The share of Cr replaced by Mo required for a given lattice parameter a of Cr3Si (Pm-3n)

This entry determines the share of Cr replaced by Mo at which Cr3Si (Pm-3n) attains a lattice parameter a of 4.89 Å, within a tolerance of 0.02 Å. The calculations use MACE-MPA-0 and were run in MACE. Calculations can be performed only at the following settings: 0, 33.3, 50, 83.3 and 100 %.

The first run, at 50 %, gives 4.73 Å. The result lies below the target. To establish which way to move, a second run is made at 83.3 %, yielding 4.88 Å. This value lies within the tolerance, so no further runs are needed.